The question here is at which biaxial strain in the (100) plane the strain normal to the plane of MnFeNi5Pd (P4/mmm) reaches 1.65 %, within 0.20 %. We answer it with PBEsol calculations in VASP. The available settings for this search are -1.6, -0.8, +0.8 and +1.6 %, so the answer has to be taken from these alone.

At +1.6 %, the starting point, the result is −1.77 %. With the value too low, the choice of the next setting follows from the fact that a crystal that is stretched in a plane usually gets thinner across it. Accordingly, −0.8 % is tried next, and it yields 0.87 %. From a straight line through the latest two values, the target falls at roughly −1.51 %. Running the nearest setting, −1.6 %, gives 1.74 %. This is within the tolerance of the target, so the search ends here.